Runs with PBE in the unnamed code were made to find the uniaxial strain along z at which CdGa2Se4 (I-4) had a volume per atom of 27.00 Å³, within 0.04 Å³. The workflow allowed runs at 0, +0.75, +1.5, +2.25 and +3 % and at no other settings.

A first calculation was made at +2.25 %. The result was 27.61 Å³. At this point the result was too high. It is known that stretching a crystal usually gives it more volume. The search therefore moved to +0.75 %, which gave 27.21 Å³. The last two runs, joined by a straight line, pointed to about -0.04 %. At 0 %, the closest available setting, the result was 27.00 Å³. The result lay close enough to the target of 27.00 Å³, so the search stopped here.